Among 15 crystals of three elements, we are looking for a mean nearest-neighbour distance of 2.791 Å, within 0.050 Å, calculating one candidate after another with rev-vdW-DF2 in VASP. Here is the mean atomic mass of each candidate, which we already know:

| candidate | structure | mean atomic mass (u) |
|---|---|---|
| CdSn5Se6 | Cmm2 | 98.3 |
| SiCO4 | Cmmm | 17.3 |
| ZrSnS4 | C2/m | 56.4 |
| Mg4Te3Se | P4mm | 69.9 |
| NiPbCl4 | C2/m | 67.9 |
| NbMnCl6 | P-31m | 45.1 |
| ReMo3Se8 | Pmm2 | 92.2 |
| MoTeO6 | Pmn2_1 | 39.9 |
| CuC2N3 | Cmcm | 21.6 |
| CrPTe3 | C2/m | 93.2 |
| MnBi2Se4 | R-3m | 112.7 |
| CdSn3S4 | C2/m | 74.6 |
| Zr2Se3S | Cm | 75.2 |
| VGaGe2 | R3m | 66.5 |
| Re4Te7Se | P3m1 | 143.1 |

For crystals of three elements, past results suggest that a larger mean nearest-neighbour distance usually comes with a higher mean atomic mass. We pick candidates with that in mind. First up is ZrSnS4, with a mean nearest-neighbour distance of 2.568 Å. To bring the value up to the target, we chose a crystal with a higher mean atomic mass, namely Zr2Se3S at 75.2 u. The result is 2.627 Å. Going by a linear estimate from the last two results, the target lies at a mean atomic mass of about 127.5 u. The best match left is MnBi2Se4 at 112.7 u, giving 2.799 Å. With that, we have found the crystal we wanted, and no further candidates need checking.